Here the question is which of 12 crystals that contain germanium gives a lattice thermal conductivity at 300 K of 5 W/(m K). A deviation of 1 W/(m K) is allowed. The lattice thermal conductivity at 300 K is calculated candidate by candidate, using PET-OMat-S in UPET.

We start from known values. Earlier calculations give the transverse speed of sound of all candidates, listed here.

| candidate | transverse speed of sound (km/s) |
|---|---|
| Ag2GeTe3 (Cmc2_1) | 1.42 |
| ZnCu2GeSe4 (I-4) | 2.28 |
| GeO2 (P3_221) | 2.62 |
| ZrGeO4 (Pmn2_1) | 4.31 |
| HfPdGe (half-Heusler) | 2.28 |
| HfGeO4 (Pmn2_1) | 3.79 |
| MgGeN2 (I-42d) | 4.33 |
| Hg2GeSnAs4 (I-4) | 1.82 |
| TiPdGe (half-Heusler) | 2.79 |
| SiGe2Pb3 (P3m1) | 1.88 |
| MgGeN2 (R-3m) | 5.12 |
| MgGeO3 (R-3) | 4.36 |

For crystals that contain germanium, earlier results link two properties. When the transverse speed of sound is higher, the lattice thermal conductivity at 300 K is mostly higher. The search follows this trend.

1. Start with MgGeO3. The calculation gives 12 W/(m K).
2. That is too high. So the next crystal should have a lower transverse speed of sound. The choice is HfGeO4, with a transverse speed of sound of 3.79 km/s. It gives 10 W/(m K).
3. The value is too high. The next crystal, TiPdGe, has a lower transverse speed of sound: 2.79 km/s. It gives 23 W/(m K).
4. TiPdGe shows the limits of the guide. Its result is further from the target. The transverse speed of sound does not explain everything. The search goes on. We are above the target, so I chose Ag2GeTe3, which has a lower transverse speed of sound (1.42 km/s). The calculation gives 1 W/(m K).
5. A linear estimate points to a transverse speed of sound of roughly 1.67 km/s. Of the remaining crystals, Hg2GeSnAs4 is closest, with 1.82 km/s. The calculation gives 1 W/(m K).
6. That is too low. So the next crystal should have a higher transverse speed of sound. The choice is ZnCu2GeSe4, with a transverse speed of sound of 2.28 km/s. It gives 5 W/(m K).

The value lies within the tolerance. The crystal we wanted has been found.